**How we set the mean nearest-neighbour distance of Rb3AuGe4 (Pmmn) by changing the share of Rb replaced by Cs**

We wanted to find the share of Rb replaced by Cs at which Rb3AuGe4 (Pmmn) had a mean nearest-neighbour distance of 2.9124 Å, give or take 0.0030 Å. For that we ran LDA in SIESTA. Only the settings 0, 16.7, 50, 83.3 and 100 % are admissible for the calculations.

Our first try was at 0 %, which came out at 2.8547 Å. That first run, at the outermost setting, gave a value that was too low. Nothing lay past it, so we went the other way to 50 %, and the result was 2.8845 Å. We drew a straight line through the last two points, which hit the target near 97 %. We ran at 100 %, the closest setting we had, and got 2.9120 Å. This result was close enough to the target of 2.9124 Å, and the search ended after three runs.